## A crystal with a target lattice parameter a among crystals with the zinc-blende structure

A lattice parameter a of 4.4962 Å, within 0.0900 Å, is the target. The 11 candidates are crystals with the zinc-blende structure, and each is calculated individually with LAK in VASP. The candidates and their known mean atomic masses are listed below.

\begin{tabular}{lr}
\hline
candidate & mean atomic mass (u) \\
\hline
PtSb & 158.42 \\
MgTe & 75.95 \\
NaAs & 48.96 \\
YSb & 105.33 \\
CdO & 64.20 \\
BeTe & 68.31 \\
ZnSe & 72.18 \\
BN & 12.41 \\
GaN & 41.87 \\
SnC & 65.36 \\
CdTe & 120.00 \\
\hline
\end{tabular}

Earlier results for crystals with the zinc-blende structure point to a relation between mean atomic mass and lattice parameter a. A higher mean atomic mass mostly comes with a larger lattice parameter a. The search is guided by this relation.

1. The first candidate is BN. Its lattice parameter a comes out as 3.6270 Å.
2. Being below the target, this calls for a candidate with a higher mean atomic mass. NaAs, at 48.96 u, gives 6.5546 Å.
3. The result is above the target. The next candidate, GaN, has a lower mean atomic mass of 41.87 u and gives 4.5519 Å.

The target was 4.4962 Å, and this result lies within the tolerance. This crystal is therefore the one that was sought.